**K4BrCl3 (Pmmm): dependence of the effective hole mass on biaxial strain in the (010) plane**

The aim is to find the biaxial strain in the (010) plane at which the effective hole mass of K4BrCl3 (Pmmm) equals 0.960 mₑ to within 0.005 mₑ. Calculations were performed with LDA in VASP 6.6.1. Within this data set, the setting takes the values -2.4, -1.2, 0, +1.2 and +2.4 % only.

A first run was made at −2.4 %. It gives 0.853 mₑ. An end setting was used first and its value is too low. Only one side is left to search, and 0 % comes next, with 0.910 mₑ. From a straight line through the previous two runs, the target is expected at about +2.1 %. The next run was therefore made at +2.4 % and gives 0.959 mₑ. This value lies within the tolerance of the target, and the search stops here.